Among 14 crystals of space group P4mm, one with a formation energy of -1.2599 eV/atom (tolerance 0.0800 eV/atom) is sought. The formation energy is calculated candidate by candidate using PBEsol in Quantum ESPRESSO 7.5.

The mean nearest-neighbour distance of each candidate, known from earlier calculations, is listed below.

<table>
<tr><th>candidate</th><th>mean nearest-neighbour distance (Å)</th></tr>
<tr><td>Ti2CuAg</td><td>2.6583</td></tr>
<tr><td>HfSnPb2O6</td><td>2.1396</td></tr>
<tr><td>HfTiZnPd</td><td>2.7277</td></tr>
<tr><td>CaIn2Si2</td><td>2.7772</td></tr>
<tr><td>Ca2LaSiP</td><td>2.7763</td></tr>
<tr><td>Ba2VBiN4</td><td>2.2070</td></tr>
<tr><td>TaW2Mo</td><td>2.7370</td></tr>
<tr><td>ZnAlGa</td><td>2.6688</td></tr>
<tr><td>HfWMo2N2</td><td>2.1544</td></tr>
<tr><td>TiAlCuAg</td><td>2.6312</td></tr>
<tr><td>HfPbO3</td><td>2.1374</td></tr>
<tr><td>HfNb5CN5</td><td>2.1698</td></tr>
<tr><td>TiAlCoNi</td><td>2.4870</td></tr>
<tr><td>Mn2Cu2PbAs</td><td>2.5928</td></tr>
</table>

Earlier results for crystals of space group P4mm show that those with a larger mean nearest-neighbour distance mostly have a higher formation energy, which guides the choice of candidate.

1. First, CaIn2Si2 is calculated: 0.0528 eV/atom.
2. Too high, so TiAlCoNi is chosen next for its smaller mean nearest-neighbour distance of 2.4870 Å. Its result is -0.5145 eV/atom.
3. Since this lies above the target, the next candidate is Ba2VBiN4, with a smaller mean nearest-neighbour distance of 2.2070 Å. It gives -0.5144 eV/atom.
4. The result for Ba2VBiN4 moved away from the target, against the rule of thumb, so the mean nearest-neighbour distance is not all that counts. As the result is too high, the search moves to a smaller mean nearest-neighbour distance, choosing HfPbO3 (2.1374 Å). This gives -2.6305 eV/atom.
5. Drawing a straight line through the two latest results gives a mean nearest-neighbour distance of about 2.1825 Å. HfNb5CN5, with 2.1698 Å, is the nearest of those remaining and gives -1.2498 eV/atom.

This is the crystal that matches -1.2599 eV/atom, so the search finishes here.